### Finding the biaxial strain in the (0001) plane that gives BaMnO3 (R3m) a set volume per atom

Which biaxial strain in the (0001) plane gives BaMnO3 (R3m) a volume per atom of 13.44 Å³, within 0.05 Å³? Each run is a PBEsol calculation in VASP 6.6.1. The available settings are 0, +1.5, +3 and +4.5 %, and no runs can be made at other values.

At 0 % the calculation gives 12.50 Å³.
So far the result is too low. Because stretching a crystal usually gives it more volume, the search moves to +1.5 %. The result there is 12.80 Å³.
Drawing a straight line through the last two results gives about +4.7 %. +4.5 % is the nearest setting and yields 13.41 Å³.
This is within the tolerance, so the search ends.